We look for the biaxial strain in the (001) plane that brings the strain normal to the plane of Fe3Pt (Cu3Au type) to 2.002 %, allowing a tolerance of 0.400 %. The calculations use PBEsol in VASP 6.6.1. Since calculations could be done at -2.4, -1.2, +1.2 and +2.4 % only, the question must be answered among these values.

The first run, at +1.2 %, gives -1.810 %.
At present the result is too low. We know that a crystal that is stretched in a plane usually gets thinner across it, and this points towards -2.4 %. That setting gives 3.819 %.
Drawing a straight line through the last two results, we expect the target near -1.2 %. We therefore run at -1.2 %, the closest available setting, and obtain 1.860 %.
Since this is within the tolerance of the target value, the search is complete after three runs.